For ZrO2 (P4_2/nmc), the lattice parameter c is to be brought to 5.0891 Å, within 0.0040 Å, by choice of pressure. Each run is a calculation with PBEsol in Quantum ESPRESSO. The calculations are restricted to the settings 0, 2.5, 5 and 7.5 GPa.

First run: 5 GPa, result 5.1164 Å.

The current result is too high. It is known that pressure usually shortens the lattice parameters. The search therefore moves to 7.5 GPa, which yields 5.0896 Å. The result lies within the tolerance, and the search stops here, after two runs.